**Finding the share of Ag replaced by Li that gives AgCl (rock salt) a target lattice parameter a**

For AgCl (rock salt), which share of Ag replaced by Li brings the lattice parameter a to 5.37 Å, within 0.02 Å? Each trial is an r2SCAN+D3(BJ) calculation in VASP. The available settings are 0, 25, 50, 75 and 100 %. There are no runs at any other setting.

At 25 %, the result is 5.45 Å. Too high, and one run alone gives no direction. At 0 % the result is 5.50 Å. A straight line through the last two runs reaches the target at about 65 %. The nearest available setting is 75 %, which gives 5.26 Å. Draw a straight line through the last two points: it hits the target near 41 %. We take 50 %, the closest setting, and get 5.38 Å. That meets the target of 5.37 Å within the tolerance, which ends the search.

For reference, the runs just described, in the order they were carried out:

```
share replaced (%)  a (Å)
25                   5.45
0                    5.50
75                   5.26
50                   5.38
```